Problem: at which biaxial strain in the (001) plane does the band gap of PbTe (rock salt) reach 0.668 eV, within 0.007 eV? I answer this with PBEsol calculations in FLEUR MaX-R8.1. The settings available to me are -2, -1, 0, +1 and +2 %, and nothing in between.

My first calculation is at +2 %, and the result is 0.705 eV. Starting from the extreme setting gave a value that is too high, so I move inward to +1 %. The result is 0.683 eV. From the last two points, a straight line gives roughly +0.3 %. The closest setting I can use is 0 %, and it gives 0.648 eV. The target of 0.668 eV lies between the results for 0 % and +1 %, which are neighbouring settings, but neither result is within the tolerance. The closest is +1 %, with 0.683 eV. A straight line between the two results reaches the target at about +0.6 %.

For reference, here are all the runs described above, in the order they were carried out.

```json
[
  {"strain (%)": 2, "band gap (eV)": 0.705},
  {"strain (%)": 1, "band gap (eV)": 0.683},
  {"strain (%)": 0, "band gap (eV)": 0.648}
]
```